Among 14 crystals that contain nitrogen, one with an elastic constant C11 of 525 GPa within 10 GPa is sought. Candidates are calculated one after another using PET-MAD-S 1.6 in UPET 0.3.1. Values of volume per atom for the candidates, obtained in earlier calculations, are collected in the table below.

| candidate | volume per atom (Å³) |
|---|---|
| ScAlN2 (R-3m) | 9.745 |
| AlGa4N5 (R-3m) | 9.143 |
| TaAlN (P4/nmm) | 13.020 |
| Nb4Ru2CN (P-3m1) | 13.750 |
| RbWN2F (P4/mmm) | 13.563 |
| B4As2PN (R3m) | 11.267 |
| AlAuN2 (R3m) | 12.460 |
| YSc2In2N5 (R3m) | 12.438 |
| WN (WC type) | 10.133 |
| ZrMoCN (P-3m1) | 11.752 |
| Ba2VBiN4 (P4mm) | 17.751 |
| Zr3CN2 (P-3m1) | 12.482 |
| Ta2Nb5VN8 (P3m1) | 12.716 |
| Li4BrN (R-3m) | 13.742 |

Among crystals that contain nitrogen, a larger volume per atom has in earlier results mostly gone together with a lower elastic constant C11, and the selection follows this relation. Calculated first, ScAlN2 has an elastic constant C11 of 472 GPa. The value lies below the target. The search therefore moves to AlGa4N5, with a smaller volume per atom of 9.143 Å³, and obtains 519 GPa. The target of 525 GPa is reached by AlGa4N5, with 519 GPa, after two runs.